The question was at which pressure the lattice parameter a of B2PN (P-6m2) reached 2.892 Å, within 0.001 Å. It was answered with r2SCAN+D3(BJ) calculations in GPAW 26.7.0. Runs were available for 0, 1, 2 and 4 GPa, and only for these.

At 2 GPa, the starting point, the result was 2.899 Å. The result up to this point was too high, and pressure usually shortens the lattice parameters. The search accordingly moved to 4 GPa, where the value was 2.892 Å. Since this met the target within the tolerance, the search was complete after two runs.